# Screening crystals of space group R3 for a given effective electron mass

Using CP2K with PBE+D3(BJ), we calculate the effective electron mass of 8 crystals of space group R3 one at a time until one comes within 0.010 mₑ of 0.360 mₑ. Before these calculations, all structures were relaxed with PBEsol. Earlier calculations give the minimum direct gap of each candidate, as listed below.

| candidate | minimum direct gap (eV) |
|---|---|
| Al3GaO6 | 4.88 |
| Si5SnC6 | 2.84 |
| ZnCd5S6 | 1.30 |
| Si3Ge3N8 | 3.03 |
| Ga2InP3 | 0.96 |
| Zn2SiSnO6 | 2.46 |
| Ga2InN3 | 0.86 |
| Mg2SiGeO6 | 4.75 |

Among crystals of space group R3, earlier results indicate that the minimum direct gap and the effective electron mass tend to rise together. This is used to guide the choice. Starting with Ga2InP3, the calculation gives 0.116 mₑ. The value falls short, so we move to Mg2SiGeO6, with a larger minimum direct gap of 4.75 eV, and obtain 0.393 mₑ. That is too high, so we turn to a crystal with a smaller minimum direct gap: Si5SnC6, whose minimum direct gap is 2.84 eV. It gives 0.365 mₑ. This crystal fits the target of 0.360 mₑ, which ends the search.